Which of 14 crystals of four elements has a volume per atom of 26.271 Å³, to within 0.600 Å³, is determined by calculating one candidate after another with r2SCAN+D3(BJ) in VASP 6.6.1.

The table below summarizes the mean atomic mass of each candidate, which does not need to be calculated.

```
candidate    structure  mean atomic mass (u)
Sb4As2TeSe3         Cm                 100.1
GaB5AsN5            P1                  22.4
PtSnSe3S          P3m1                  97.1
W2Mo2Se7S         P3m1                  95.4
Y2Bi2SbCl         P3m1                 125.5
NbPtSe2S2         P3m1                  85.0
HfTiTe2Se2          Pm                 106.6
RbAg2PS4         I-42m                  57.6
Bi4Te4SO          P2/m                 139.4
Ga2In2TeSe3       P3m1                  91.7
NbW2MoS8          Pmm2                  67.8
AlGaAsP           P3m1                  50.7
Hf2SnTeS5         P3m1                  84.8
AgCNO             Cmcm                  37.5
```

Candidates were chosen with reference to earlier results for crystals of four elements, which show that a higher mean atomic mass mostly goes with a larger volume per atom.

The calculation for W2Mo2Se7S, chosen as the first candidate, gives 20.160 Å³.

A crystal with a higher mean atomic mass is required because the result lies below the target. Y2Bi2SbCl, with a mean atomic mass of 125.5 u, is calculated next and gives 31.844 Å³.

Based on a straight line through the last two values, the target lies at a mean atomic mass of approximately 111.1 u. The closest candidate not yet calculated is HfTiTe2Se2, at 106.6 u, and its result is 26.227 Å³.

This crystal is thus the one sought, and no further candidates were calculated. In total, three runs were made.